**Locating the strain along [0001] under uniaxial stress at which Al2PN (R3m) attains a given mean nearest-neighbour distance**

Using UPET with PET-OMat-S+D3(BJ), we determine the strain along [0001] under uniaxial stress at which the mean nearest-neighbour distance of Al2PN (R3m) comes to 2.0120 Å, allowing a tolerance of 0.0005 Å. Runs are limited to -2.25, -1.5, -0.75 and 0 %, and no intermediate settings are available.

The first run, at 0 %, gives 2.0217 Å. So far the value is too high. It is known that stretching a crystal usually moves its atoms apart. The search therefore moves to -0.75 %, which gives 2.0183 Å. A straight line through the last two runs reaches the target at about -2.14 %. The nearest available setting is -2.25 %, which gives 2.0118 Å. The deviation from the target is now within the tolerance. In all, three runs were made.